Volume per atom of Al4GaP5 (Cm) as a function of biaxial strain in the (001) plane

We determine, with PBEsol calculations in VASP 6.6.1, the biaxial strain in the (001) plane that brings the volume per atom of Al4GaP5 (Cm) to 20.40 Å³ within 0.05 Å³. Calculations are available only at -2, -1, 0, +1 and +2 %.

The first run, at +1 %, gives 20.64 Å³. So far the value is too high. The next setting, -1 %, is chosen on the side indicated by the fact that stretching a crystal usually gives it more volume, and it gives 20.16 Å³.

A straight line through the two latest runs meets the target at roughly 0.0 %. The next run is therefore at 0 %, the nearest available setting, giving 20.40 Å³. The target value 20.40 Å³ is reached within the tolerance, which ends the search.